Which crystal should we pick? The candidates are 14 crystals of space group P-3m1 that contain carbon. The goal is an effective electron mass of 0.41 mₑ, within 0.02 mₑ. We compute the effective electron mass of each candidate separately, with PBEsol in VASP 6.6.1. We already know the minimum direct gap of every candidate from earlier calculations. Here they are.

| candidate | minimum direct gap (eV) |
|---|---|
| Rb2PdC2 | 1.5 |
| Cs2PdC2 | 1.7 |
| Ti2CN4 | 1.4 |
| SrAl2C2 | 1.3 |
| Cs2PtC2 | 1.2 |
| Na2PdC2 | 0.8 |
| MgAl2C2 | 2.9 |
| K2PtC2 | 0.9 |
| Sc3C2Cl | 0.4 |
| Rb4PdPtC4 | 1.3 |
| BeAl2C2 | 2.9 |
| Sc3C2F | 0.3 |
| Zr2CN4 | 2.2 |
| K2PdC2 | 1.4 |

For crystals of space group P-3m1 that contain carbon, past results show a trend. When the minimum direct gap is larger, the effective electron mass is mostly larger as well. We let this guide the search.

We start with Cs2PdC2. The result is 0.44 mₑ. Since the value exceeds the target, the next candidate should have a smaller minimum direct gap. This is Rb2PdC2, at 1.5 eV, which yields 0.42 mₑ. That is our crystal. In total we made two runs.